Which of 13 crystals that contain carbon has a density of 5.482 g/cm³, within 0.200 g/cm³? The density is calculated with PBEsol in VASP, one candidate at a time. Each candidate's mean atomic mass is known beforehand and shown in the table below.

| candidate | structure | mean atomic mass (u) |
|---|---|---|
| Nb2Si2CN | P4mm | 45 |
| Ti4MoC2N3 | R3m | 35 |
| Ta6P5C | P2/m | 104 |
| ZrTi2WC4 | I-4m2 | 52 |
| Zr2WC | P6_3/mmc | 95 |
| GeCO4 | I-4 | 25 |
| CdSiTeC | R3m | 70 |
| WMo3C4 | P6_3/mmc | 65 |
| Ti2W2CN | I-4m2 | 82 |
| TiNbC2 | P-6m2 | 41 |
| TiTaNbC3 | Imm2 | 60 |
| GeC | P-6m2 | 42 |
| Hf2NbSiC4 | P3m1 | 66 |

In earlier results for crystals that contain carbon, crystals with a higher mean atomic mass mostly show a higher density, and the candidates are chosen accordingly.

Starting with GeC, the density comes out as 5.754 g/cm³.

Since the result is too high, TiNbC2 is chosen for its lower mean atomic mass (41 u). It gives 5.528 g/cm³.

With the target of 5.482 g/cm³ met within the tolerance, this crystal is the one that was looked for.